So here's the problem: of 8 crystals that contain carbon, which one has a minimum direct gap of 3.412 eV, to within 0.100 eV? We'll compute the minimum direct gap one candidate at a time, with LDA in GPAW 26.7.0. The structures weren't relaxed again. They had been relaxed with r2SCAN before.

Here's the mean atomic mass of each candidate, known before we start.

```
candidate	mean atomic mass (u)
CaC2 (R-3m)	21.4
Si4SnC5 (P3m1)	29.1
HfSiC2 (Pmc2_1)	57.6
Ti3Si5C8 (P-4)	23.8
LiC (Immm)	9.5
SiCO4 (I4_1md)	17.3
Si9C (I-4)	26.5
MgC2 (I4/mmm)	16.1
```

For crystals that contain carbon, the mean atomic mass and the minimum direct gap have mostly moved in opposite directions in earlier results: a higher mean atomic mass, a smaller minimum direct gap. That tells us where to look next.

So we try Si9C first, and the minimum direct gap is 1.034 eV. We're under the target, so the next candidate should have a lower mean atomic mass. MgC2 has 16.1 u, and it comes out at 3.436 eV. That's close enough to 3.412 eV: MgC2 comes out at 3.436 eV, and we needed two runs.